The question here is at which biaxial strain in the (001) plane the mean nearest-neighbour distance of NiPtSi2 (P2_1) reaches 2.3692 Å, within 0.0009 Å. We answer it with PBE calculations in SIESTA. Only a fixed set of settings is available for runs, namely 0, +1, +2 and +3 %.

We start at 0 % and get 2.3630 Å. Running +2 % next gives 2.3754 Å. The choice of side comes from the fact that stretching a crystal usually moves its atoms apart, and the value before it was too low. Drawing a straight line through the last two results puts the target near +1.0 %. We run the closest setting, +1 %, and get 2.3696 Å. With that, the result is inside the tolerance and no further runs are needed.